Among 12 crystals that contain boron, one is sought whose minimum direct gap equals 1.085 eV within 0.100 eV. The candidates are calculated one after the other with optB88-vdW in CP2K. The table below lists the mean atomic mass of each candidate, which is already known.

```
candidate       mean atomic mass (u)
GaBN2 (P3m1)                      27
AlBN2 (P-4m2)                     16
AlB4N5 (R3m)                      14
AlBPN (P-6m2)                     21
AlB3N4 (Imm2)                     14
AlBP2 (P-4m2)                     25
B6As (R-3m)                       20
B2AsN (P-6m2)                     28
BP (Fmm2)                         21
AlBAs2 (P-4m2)                    47
BN (P-6m2)                        12
GaB4N5 (R3m)                      18
```

The choice is guided by earlier results for crystals that contain boron: where the mean atomic mass is higher, the minimum direct gap mostly takes a smaller value.

The first crystal calculated is GaB4N5, with a result of 2.708 eV. The result lies above the target. The next choice is therefore B2AsN, whose mean atomic mass of 28 u is higher. Its result is 0.628 eV. To raise the result, the search moves to a lower mean atomic mass: AlBP2, with 25 u, gives 1.015 eV. As this agrees with the target value of 1.085 eV within the tolerance, this crystal is the one sought.